### Search for a target density among crystals of space group Fmmm

Question: which of the 13 crystals of space group Fmmm has a density of 7.5 g/cm³, within 0.6 g/cm³? I calculate the density with r2SCAN in VASP, one candidate at a time. For all candidates the mean atomic mass is known beforehand, as listed here:

```
candidate,mean atomic mass (u)
GeSn,96
Zn,65
Ca7MgC16,21
ReW2,185
NiW4,159
Sn,119
Ta2Mo,153
Ca5Mg3C16,19
Ta2W3,183
Cs2PtSn2S4,92
TiW6,164
ScNbSi,55
Ca3Mg5C16,18
```

I go by a trend from earlier results for crystals of space group Fmmm: the ones with a higher mean atomic mass mostly also have a higher density.

First candidate: ScNbSi. Its density comes out as 5.2 g/cm³.

Too low. I switch to a higher mean atomic mass, choosing Zn at 65 u: 7.3 g/cm³.

This is the crystal sought. Search finished after two runs.